# A crystal with a chosen formation energy among crystals that contain germanium

The task in this entry is to find, among 13 crystals that contain germanium, one whose formation energy is −0.818 eV/atom within 0.030 eV/atom. Each candidate is calculated separately with PET-OMAD-S in UPET.

I list the mean nearest-neighbour distance of each candidate as found in earlier calculations.

```
candidate     structure  mean nearest-neighbour distance (Å)
La2SiGe            Amm2                                 2.85
Hf3Cu4Ge2         P-62m                                 2.50
Ti10SiGe5          Amm2                                 2.56
W2MoSi4Ge2           Cm                                 2.60
Si8Ge3Sn             C2                                 2.39
NbV2WGe8           Pmmm                                 2.65
PdPtGe2          Pmn2_1                                 2.48
Ca2Ge2Te3Se3         Cm                                 2.74
ZrSi2Ge2C          P3m1                                 2.21
TiSiGe             C2/c                                 2.56
Sc2GeTe3Se         Imm2                                 2.79
VW3Si6Ge2          C2/m                                 2.59
W2Si3Ge            Cmmm                                 2.60
```

For crystals that contain germanium, earlier results show that a lower formation energy mostly comes with a larger mean nearest-neighbour distance. This guides my choice among the candidates.

1. Beginning with PdPtGe2, I get −0.524 eV/atom.
2. The value exceeds the target. Next comes NbV2WGe8, with a larger mean nearest-neighbour distance of 2.65 Å, and it gives −0.201 eV/atom.
3. With NbV2WGe8 the value moved the wrong way, which shows that mean nearest-neighbour distance is not the only factor. I carry on. To bring the value down I take La2SiGe, whose mean nearest-neighbour distance of 2.85 Å is larger. It yields −0.825 eV/atom.

The search is complete after three runs, since this is the crystal sought.